This search looks for the share of Sr replaced by Mg at which SrO (rock salt) reaches a density of 5.191 g/cm³, within 0.060 g/cm³. I ran the calculations with PBEsol+D3(BJ) in SIESTA 5.4.2. Calculations can be carried out at 0, 25, 50 and 75 % and at no other setting.

I started at 75 % and obtained 3.976 g/cm³. Because the first result was too low at the extreme setting, only one side of the range is left to search. I took 25 % next and obtained 4.803 g/cm³. A straight line through the last two runs reaches the target at about 2 %. The nearest available setting is 0 %, which gave 5.217 g/cm³. The result lies within the tolerance of the target, so no further runs are needed.